Starting from 8 crystals that contain fluorine, candidates were calculated one by one with PBE in Quantum ESPRESSO to find one with a band gap of 4.89 eV, within 0.20 eV.

Values of the formation energy were available from earlier calculations for all candidates. They are collected in the table below.

```
candidate,formation energy (eV/atom)
SrCaHf2O4F4 (Pm),-3.548
CaLiAlF6 (P-31c),-3.628
Sr3PbF8 (Pm-3m),-3.552
NaLiAs2F12 (R-3m),-2.301
CsTlBrF (P4mm),-1.775
Cu3Br4F2 (I4/mmm),-0.708
ZrVF6 (Fm-3m),-3.306
MgF2 (Pa-3),-3.462
```

Candidates were chosen using a trend seen in earlier results for crystals that contain fluorine, where a higher formation energy mostly came with a smaller band gap.

The search started from CaLiAlF6, which gave 7.66 eV. This was too high, so a crystal with a higher formation energy came next: NaLiAs2F12, with a formation energy of −2.301 eV/atom. It gave 4.80 eV. This was the crystal that had been looked for, and the search ended after two runs.